# On the choice of biaxial strain in the (001) plane for a given volume per atom of KNi2Se2 (I4/mmm)

This search seeks the biaxial strain in the (001) plane for which KNi2Se2 (I4/mmm) has a volume per atom of 19.400 Å³, with a tolerance of 0.010 Å³. Each run is a PBEsol calculation performed in Quantum ESPRESSO. Within this study, a crystal can be evaluated at 0, +0.8, +1.6 and +2.4 % only.

The initial setting is +1.6 %. This gives 19.308 Å³.

The result up to this point is too low. Given that stretching a crystal usually gives it more volume, the setting +2.4 % is examined next. It gives 19.395 Å³. The target of 19.400 Å³ is thereby met within the tolerance, and the search stops here.